For SiGe (Pmma), the pressure was sought at which the mean nearest-neighbour distance equals 2.368 Å, within 0.003 Å. The answer was obtained from PBEsol calculations in VASP. Calculations are restricted to the settings 0, 1.5, 3 and 6 GPa, and no others can be run.

First, a run at 0 GPa was made, giving 2.383 Å. It is known that pressure usually brings the atoms closer together. With the current value too high, the search was therefore moved to 3 GPa, where 2.356 Å was found. A straight line through the last two results gives about 1.7 GPa for the target. The nearest available setting is 1.5 GPa, which gave 2.369 Å. This agrees with the target of 2.368 Å within the tolerance. In total, three runs were made.